The search concerns ScAlN2 (P-4m2) and asks which pressure brings its basal-plane lattice thermal conductivity at 300 K to 107.80 W/(m K), within 0.30 W/(m K). The answer is obtained from PET-MAD-S 1.6 calculations in UPET. Calculations are available only at 0, 1.5, 3 and 4.5 GPa.

Initially, a run is made at 0 GPa. It returns 101.35 W/(m K). A value that is too low at the very edge of the range leaves only one direction open. Accordingly, 3 GPa is tried next, with a result of 105.88 W/(m K). The last two results, joined by a straight line, point to about 4.3 GPa. The nearest available setting is used, at 4.5 GPa, and gives 107.60 W/(m K). This is within the tolerance of the target, and the search ends here.

For reference, all runs are collected in the table below in chronological order.

| pressure (GPa) | basal-plane lattice thermal conductivity at 300 K (W/(m K)) |
|---|---|
| 0 | 101.35 |
| 3 | 105.88 |
| 4.5 | 107.60 |